### Selecting among crystals that contain manganese by maximum atomic spin moment

Which of 16 crystals that contain manganese has a maximum atomic spin moment of 4.78 μB, within 0.08 μB? To answer this, the maximum atomic spin moment is calculated for one candidate at a time with LDA in CP2K 2026.2. All crystal structures were relaxed beforehand with rev-vdW-DF2. Previous calculations give the density of states near the Fermi level for each of the candidates. These values are set out in the table that follows.

```
candidate            DOS within 0.2 eV of the Fermi level (states/eV per atom)
Mn2SbP2 (P6_3/mmc)                                                         0.6
MnNiTe2 (R3m)                                                              0.5
VMnTe4 (P-6m2)                                                             0.6
Mn2BiP2 (P6_3/mmc)                                                         0.7
Mn2PbP2 (P6_3/mmc)                                                         0.6
MnZnO2 (P4mm)                                                              0.2
MnNiSe2 (R3m)                                                              0.5
TiMnSe3 (R3m)                                                              0.6
MnPSe3 (C2/m)                                                              0.4
MnCrP2S6 (C2)                                                              0.3
Mg2Mn2Te2SeS (P4mm)                                                        0.2
MnInPCl (R3m)                                                              0.6
TiMnS2Br2 (Pmm2)                                                           0.6
VMnBr2N2 (P-6m2)                                                           0.5
Mn2Sb2Te5 (P-3m1)                                                          0.2
Mn2PI (P3m1)                                                               0.4
```

The choice is guided by earlier results for crystals that contain manganese: within that group, those with a higher density of states near the Fermi level mostly show a smaller maximum atomic spin moment. First, TiMnSe3 is calculated, giving a maximum atomic spin moment of 4.25 μB. The result is below the target, which points to a crystal with a lower density of states near the Fermi level. MnNiTe2, whose density of states near the Fermi level is 0.5 states/eV per atom, gives 3.69 μB. The value for MnNiTe2 departs from the target, contrary to expectation from its density of states near the Fermi level. Other factors play a part, and the search proceeds. Since the result falls short of the target, Mg2Mn2Te2SeS is chosen next for its lower density of states near the Fermi level of 0.2 states/eV per atom. Its value is 4.79 μB. This crystal matches the target within the tolerance and is the one sought.